### WSeS (C2/m): search over share of W replaced by Nb for a target volume per atom

Using PBE+D3(BJ) in the unnamed code, I vary the share of W replaced by Nb until the volume per atom of WSeS (C2/m) is 18.92 Å³ to within 0.08 Å³. My runs have to be done at one of 0, 37.5, 62.5, 75 and 100 %.

The first run, at 37.5 %, gives 19.14 Å³.

Too high. With a single point I cannot tell the direction, so I tried 0 % as well and got 18.72 Å³.

End of search, no setting found. The results for the neighbouring settings 0 % and 37.5 % bracket 18.92 Å³, yet both miss the tolerance. Best is 0 %, giving 18.72 Å³. By linear interpolation the target would sit near 18 %.